### Locating a desired formation energy among crystals of space group P4/mmm

Among 16 crystals of space group P4/mmm, one with a formation energy of -0.72 eV/atom, within 0.10 eV/atom, was sought by calculating candidates in sequence with GPAW 26.7.0 and PBE. The mean nearest-neighbour distance of each candidate is known from earlier calculations and is listed in the following table.

| candidate | mean nearest-neighbour distance (Å) |
|---|---|
| Al2CoPt | 2.551 |
| NaInS | 2.705 |
| Sn2SeS | 2.974 |
| BaSrTi2O6 | 2.146 |
| Ba2ScNbO6 | 2.185 |
| Tl5ICl4 | 3.288 |
| Li3La | 3.171 |
| Fe2PdIr | 2.653 |
| NbVN2 | 2.142 |
| LaScAl2O6 | 2.005 |
| Zr2SnPbO6 | 2.255 |
| BaSr2Ru3O9 | 2.149 |
| Cs5ICl4 | 3.570 |
| InCu6Sn | 2.736 |
| Li2AlPb | 2.923 |
| Fe2PdRh | 2.649 |

In earlier results for crystals of space group P4/mmm, those with a larger mean nearest-neighbour distance mostly had a higher formation energy. I relied on this when choosing the next candidate.

I began with Sn2SeS, which gave -0.41 eV/atom. As the result was above the target, the next candidate needed a smaller mean nearest-neighbour distance. Li2AlPb, with 2.923 Å, gave -0.15 eV/atom. With Li2AlPb, the value moved away from the target instead of toward it, so the mean nearest-neighbour distance cannot be the only factor. With the result too high, a smaller mean nearest-neighbour distance was called for, and InCu6Sn (2.736 Å) came next, giving 0.03 eV/atom. Against expectation, InCu6Sn moved the value away from the target, and the mean nearest-neighbour distance is therefore not the whole story. To bring the value down, I chose Al2CoPt, whose mean nearest-neighbour distance is smaller at 2.551 Å. Its result was -0.73 eV/atom. Its value matches the target of -0.72 eV/atom within the tolerance, so this is the crystal I was looking for.